### Which of the films that contain tin has the wanted ionisation energy

Which of the 10 films that contain tin has an ionisation energy of 5.931 eV, within 0.100 eV? We calculate the ionisation energy of one candidate after another with PBE in Quantum ESPRESSO.

Each candidate has already had its mean nearest-neighbour distance calculated, and these earlier results are summarised below.

| candidate | crystal structure | film | mean nearest-neighbour distance (Å) |
|---|---|---|---|
| Mg2SiSnN4(100) | I-4 | 4.7 Å | 1.9045 |
| GeSnSe2(110) | Cmc2_1 | 8.3 Å | 2.6321 |
| HfSnO4(001) | P2_1/c | 5.4 Å | 1.9810 |
| ZnSnN2(11-20) | R3m | 6.8 Å | 1.9962 |
| Sn4PbTe5(110) | I4/mmm | 6.4 Å | 2.9702 |
| SnTe(001) | rock salt | 16.0 Å | 3.0674 |
| Sr2TiSnO6(100) | I4/m | 11.3 Å | 2.0586 |
| SnPb2Se2S(11-20) | P3m1 | 4.3 Å | 2.7449 |
| SnPb4Se5(100) | I4/mmm | 8.8 Å | 2.8690 |
| SnSiO4(010) | – | 10 Å, O at the surface | 1.8629 |

Within films that contain tin, those with a larger mean nearest-neighbour distance have in earlier results mostly shown a lower ionisation energy, so the mean nearest-neighbour distance serves as a guide when choosing among the candidates.

For the first candidate, Sn4PbTe5(110), the calculation gives 4.048 eV. Since the result is below the target, we turn to a crystal with a smaller mean nearest-neighbour distance, namely Sr2TiSnO6(100) (2.0586 Å). It gives 6.205 eV. That is too high, so the next candidate should have a larger mean nearest-neighbour distance: GeSnSe2(110), with 2.6321 Å, which gives 4.579 eV. After three runs, the search stops without finding the crystal it was meant to find. The rule behind the search and the values obtained so far place the wanted mean nearest-neighbour distance between 2.0586 Å and 2.6321 Å, but no remaining candidate has a mean nearest-neighbour distance in that range. Of the crystals computed, Sr2TiSnO6(100) came closest, with 6.205 eV.